So, for Bi4Sb2Te9 (single layer), we're looking for the share of Te replaced by S where the ionisation energy comes out at 5.64 eV, within 0.06 eV. Each run is a PBEsol calculation in SIESTA. Before guessing, remember that the setting can only be 0, 22.2, 66.7, 88.9 and 100 %, because those are the runs we are able to do.

We start at 66.7 % and get 5.50 eV. Lower than we want. A single run can't show the direction, so we take 0 % next and get 5.13 eV. A linear estimate from the last two runs points to about 92 %. Taking the nearest available setting, 88.9 %, we get 5.82 eV. So the search ends without a hit. 66.7 % and 88.9 % are neighbours, and 5.64 eV falls between their results, but neither is within the tolerance. The closer one is 66.7 %, at 5.50 eV. A straight line between the two reaches 5.64 eV at about 76 %.